I used PBE in VASP 6.6.1 to find which of 11 crystals of space group I-4 reaches an effective hole mass of 0.5 mₑ. The tolerance was 0.1 mₑ, and each run covered one candidate. From earlier calculations we have the band gap for each candidate:

| candidate | band gap (eV) |
|---|---|
| ZnCdBi4S8 | 1.21 |
| NaLaZrHfO6 | 3.80 |
| Si9Ge | 0.60 |
| LiIn2CuS4 | 0.76 |
| AlGaAg2Te4 | 0.57 |
| GaInCdSe4 | 1.11 |
| AlGaCu2S4 | 1.12 |
| Sc2CdTe4 | 1.40 |
| VAlSn2O8 | 1.47 |
| Al4GaSb5 | 0.94 |
| Al4GaAs5 | 1.44 |

Among crystals of space group I-4, a larger band gap mostly goes with a larger effective hole mass. That is what earlier results show. It guided my choice here.

The first candidate is ZnCdBi4S8. Its effective hole mass comes out as 1.3 mₑ. That is too high. So the next candidate has a smaller band gap: LiIn2CuS4, at 0.76 eV. It gives 0.5 mₑ. So this is the crystal that meets 0.5 mₑ.